Identifying a crystal with a prescribed band gap among crystals that contain tin

To find a crystal among 12 crystals that contain tin whose band gap equals 2.17 eV within 0.09 eV, we calculated the band gap candidate by candidate using PBE in CP2K 2026.2. Prior to these calculations, the crystal structures were relaxed with r2SCAN.

As a guide to the search, the table below lists the mean atomic mass of each candidate, which is already known.

```
candidate            mean atomic mass (u)
Cd3SnTe2Se2 (Pmmm)                 108.64
Ba2Sn3PbO9 (P4/mmm)                 65.47
ZnSn2O3 (P-3m1)                     58.47
Sr2TiSnO6 (Pmm2)                    43.78
Si3Ge2Sn (P3m1)                     58.04
HfSnO4 (P-42_1m)                    60.20
HfGeSn2O8 (Pmmm)                    51.38
Al6AuSn (P4/mmm)                    59.70
Ge2SnN4 (P2_1/m)                    45.71
Mg2SiGeSn2O10 (Cm)                  34.17
SiGeSn2O8 (P2/m)                    38.84
Pt3Sn (Cu3Au type)                 175.99
```

Among crystals that contain tin, earlier results indicate that a higher mean atomic mass is mostly accompanied by a smaller band gap. This relation was used to select the next candidate.

For the first candidate, Cd3SnTe2Se2, we obtain a band gap of 0.00 eV. As the value lies below the target, the search continued with Mg2SiGeSn2O10, which has a lower mean atomic mass of 34.17 u and gives 2.19 eV. This candidate is accordingly the crystal in question, which brought the search to an end.